**Finding a chosen density of states near the Fermi level among crystals that contain iridium**

Which of these 9 crystals that contain iridium has a density of states near the Fermi level of 0.81 states/eV per atom, within 0.02 states/eV per atom? The density of states near the Fermi level is calculated with PBE in VASP 6.6.1, one candidate at a time.

Earlier calculations already give the mean nearest-neighbour distance for every candidate, as listed here.

```
candidate,mean nearest-neighbour distance (Å)
NiIr2Si6 (Immm),2.39
Al2Ir (P4/mmm),2.56
PdIrSi2 (Pmc2_1),2.43
Co3Ir (Cmc2_1),2.52
ScTaIr6B (F-43m),2.25
Cs2IrI3Cl3 (R3m),2.81
Ag3Ir (Pnnm),2.75
IrRuSi2 (Pmn2_1),2.44
LaNiIrAs2 (P4/nmm),2.62
```

Earlier results for crystals that contain iridium show that those with a larger mean nearest-neighbour distance mostly have a higher density of states near the Fermi level, which helps guide the choice.

A first calculation for Ag3Ir yields a density of states near the Fermi level of 0.56 states/eV per atom. That is below the target. Next comes Cs2IrI3Cl3, with a larger mean nearest-neighbour distance of 2.81 Å, and it gives 0.82 states/eV per atom. The result falls within the tolerance, so this crystal is the answer and no more candidates need checking.